We sought the strain along [110] under uniaxial stress at which the volume per atom of RuO2 (rutile) reaches 10.580 Å³ within 0.005 Å³, using PET-OMat-S calculations in UPET 0.3.1. Calculations are available only at the following settings: -0.5, 0, +0.5 and +1 %.

We began at 0 %, which yields 10.614 Å³. It is known that stretching a crystal usually gives it more volume. As the value so far was too high, the search moved to -0.5 %, where the result was 10.578 Å³. This lies within the tolerance of the target value, and the search therefore stops here.